We looked for the biaxial strain in the (100) plane that brings the minimum direct gap of AlGaInP3 (Cm) to 1.510 eV, with a tolerance of 0.010 eV, using PBE in FLEUR. Only the settings -0.75, 0, +0.75 and +1.5 % were possible for the runs.

The run at 0 % comes out at 1.478 eV.

This is lower than we want, and we need a second point to see which way to go. At -0.75 % we get 1.509 eV. We stopped here, since this result is within the tolerance. In total the search took two runs.